Finding the pressure that gives In2AsP (P-4m2) the wanted volume per atom

Calculations with GFN1-xTB in tblite 0.8.0 were used to determine the pressure for which In2AsP (P-4m2) reaches a volume per atom of 25.74 Å³, within 0.08 Å³. Calculations are available only at 0, 1, 2 and 4 GPa, so the answer is limited to these settings.

Starting at 0 GPa, we obtain 27.25 Å³. It is known that pressure lowers the volume per atom. As the value so far is too high, the search turned to 2 GPa, where the result was 26.42 Å³. By a linear estimate from the last two results the target lies near 3.6 GPa, so the next run was at 4 GPa, the closest available, giving 25.74 Å³. This lies within the tolerance around the target of 25.74 Å³, so the search ends after three runs.